### Finding the biaxial strain in the (0001) plane that gives RbBrO3 (R3m) a set density

The task was to find the biaxial strain in the (0001) plane that brought the density of RbBrO3 (R3m) to 3.995 g/cm³, within 0.004 g/cm³. Calculations were done with PBEsol in VASP 6.6.1. Runs were possible only at -1, -0.5, 0, +0.5 and +1 %.

A first run at 0 % gave 4.017 g/cm³. Because stretching a crystal usually lowers its density, and the value so far was too high, we moved to +1 %. It gave 3.973 g/cm³. From a straight line through the last two points, the target lay at about +0.50 %. The run at +0.5 %, the nearest setting, gave 3.995 g/cm³. The value was within the tolerance, which ended the search.

The table below lists all runs described above, in the order in which they were made.

| strain (%) | density (g/cm³) |
|---|---|
| 0 | 4.017 |
| 1 | 3.973 |
| 0.5 | 3.995 |